At what biaxial strain in the (0001) plane does the density of SnS2 (R-3m) come to 4.739 g/cm³, within 0.009 g/cm³? This is settled by calculations with HSE06+D3(BJ) in the unnamed plane-wave code. No settings other than -1.6, -0.8, 0, +0.8 and +1.6 % were accessible to the calculations.

The initial run at -0.8 % yields 4.694 g/cm³. Since stretching a crystal usually lowers its density and the present value is too low, -1.6 % is the natural next setting. It yields 4.744 g/cm³. This falls within the tolerance, which concludes the search.